### Finding a crystal with a target maximum zone-centre phonon frequency without LO shift among crystals of space group Pmm2

Which of 11 crystals of space group Pmm2 has a maximum zone-centre phonon frequency without LO shift of 362.82 cm⁻¹, within 20.00 cm⁻¹? The maximum zone-centre phonon frequency without LO shift is computed one candidate at a time with MACE-MPA-0 in MACE 0.3.16. Known mean atomic mass of each candidate:

| candidate | mean atomic mass (u) |
|---|---|
| VWCN | 65.20 |
| Hf2TiVSi4 | 71.02 |
| MnFe2Ni6Pt3 | 92.00 |
| TiNbV2Si8 | 38.94 |
| Al4BiSbP2 | 62.58 |
| Ba2Ge2SO5 | 53.20 |
| TaNbSe5 | 95.53 |
| Ti3Co2Ni2Si5 | 43.27 |
| TaRuSn2O6 | 61.54 |
| Ni3Au3Sn2 | 125.55 |
| InSbAsP | 85.62 |

For crystals of space group Pmm2, previous calculations show mean atomic mass and maximum zone-centre phonon frequency without LO shift mostly moving in opposite directions: a higher mean atomic mass, a lower maximum zone-centre phonon frequency without LO shift. The choice follows from that. The first candidate is Ba2Ge2SO5, with a maximum zone-centre phonon frequency without LO shift of 710.38 cm⁻¹. Since the value is too high, the next candidate is TaNbSe5, whose mean atomic mass is higher (95.53 u). Result: 218.26 cm⁻¹. A straight line through the last two results puts the target at a mean atomic mass of about 83.10 u. Closest among those left is InSbAsP (85.62 u), which gives 157.95 cm⁻¹. The result of InSbAsP moved away from the target, so the mean atomic mass is only part of the picture. As the value fell short of the target, TaRuSn2O6, whose mean atomic mass is lower at 61.54 u, was calculated next and gave 586.26 cm⁻¹. Joining the last two results by a straight line, the target falls at a mean atomic mass of about 74.10 u. Next is Hf2TiVSi4, at 71.02 u: 368.13 cm⁻¹. This crystal fits, so the search stops.